For TaNb2CN2 (Imm2), the strain normal to the plane is to be brought to 1.5 %, within 0.4 %, by varying the biaxial strain in the (001) plane. Calculations with MACE-MPA-0 in MACE supply the values. Only the settings -3, -1.5, +1.5 and +3 % can be computed.

A first calculation at +3 % yields −3.8 %. The current result is too low, and a crystal that is stretched in a plane usually gets thinner across it. This points to +1.5 % as the next setting. The run there gives −1.9 %.

By a linear estimate from the two most recent runs, the target lies at about −1.2 %. At −1.5 %, the nearest available setting, the result is 1.7 %. This meets the tolerance. The search is complete.